Goal: a minimum direct gap of 1.977 eV (within 0.040 eV) for Ca3H2I4 (I4/mmm), to be reached by adjusting the pressure. All runs used PBE in SIESTA 5.4.2. We could run the calculations at 0, 1.5, 3 and 6 GPa, and at no other settings.

The first run, at 0 GPa, gave 2.788 eV. The result of the first run, made at an end of the range of settings, was too high. That left only the settings on one side. 3 GPa was tried next and gave 2.287 eV. Fitting a straight line to the last two runs gave about 4.9 GPa. The closest setting on hand, 6 GPa, was run next and gave 1.958 eV. That met the target within the tolerance. The search was closed after three runs.